The aim is to find the strain along [1-100] under uniaxial stress at which the volume per atom of Li2HCl (R-3m) reaches 13.28 Å³, within 0.01 Å³. This is determined by calculations with rev-vdW-DF2 in CP2K 2026.2. Results may be obtained at 0, +1, +2 and +3 %, but not at intermediate or other settings.

At 0 %, the first run yields 13.16 Å³.

At this stage the result was too low. It is known that stretching a crystal usually gives it more volume. Accordingly, the search moved to +1 %, where the calculated value was 13.22 Å³.

A straight line through the last two runs reaches the target at about +2.0 %. The nearest available setting, +2 %, gives 13.28 Å³.

This meets the target: at +2 % the value is 13.28 Å³, after three runs.